## The effective hole mass of crystals of space group P-3m1 and a search for a chosen value

My aim was to find a crystal among 9 crystals of space group P-3m1 with an effective hole mass of 0.216 mₑ, allowing a deviation of 0.050 mₑ. Each candidate was calculated separately with PBE in CP2K 2026.2. The table below lists the band gap of each candidate, taken from earlier calculations.

\begin{tabular}{lr}
\hline
candidate & band gap (eV) \\
\hline
Ba3Ta2CdO9 & 3.491 \\
CsAg3O2 & 1.363 \\
TlAu3O2 & 0.668 \\
KTlCl2 & 3.667 \\
Mg2GeO4 & 3.107 \\
Ba3Nb2CdO9 & 2.994 \\
Ba3V2CdO9 & 1.367 \\
Sr3Ti2SnO9 & 2.481 \\
CdSnPb4Te6 & 0.384 \\
\hline
\end{tabular}

For crystals of space group P-3m1, earlier results suggest that the effective hole mass is mostly larger when the band gap is larger. I used this rule to pick candidates.

For Ba3Nb2CdO9, the first candidate, I got an effective hole mass of 1.194 mₑ. Since the result was above the target, I moved to a smaller band gap and tried CsAg3O2 (1.363 eV), which gave 0.792 mₑ. This was too high, so I chose a crystal with a smaller band gap next: CdSnPb4Te6, whose band gap is 0.384 eV. It gave 0.134 mₑ. From a linear estimate based on the last two results, the target should lie near a band gap of 0.506 eV. The closest remaining candidate was TlAu3O2, at 0.668 eV, which gave 0.695 mₑ. In the end, the search gave no crystal in the range I needed. My results and the search rule placed the wanted band gap between 0.384 eV and 0.668 eV, and none of the candidates still open to me has a value there. The nearest result I obtained belongs to CdSnPb4Te6, with 0.134 mₑ.